The aim is to find the thickness of a film with (001) faces at which CrB (Cmcm) has a net spin moment per atom of 0.19 μB, to within 0.01 μB. Calculations use PBEsol in VASP 6.6.1. Only the settings 4.3, 5.8, 7.2 and 8.7 Å can be used.

The first run, at 7.2 Å, gives 0.28 μB. The value is above the target. To find the direction, we run at 5.8 Å and get 0.29 μB. We reverse direction and run at 8.7 Å. The result is 0.19 μB. This value is within the tolerance of the target. The search took three runs in total.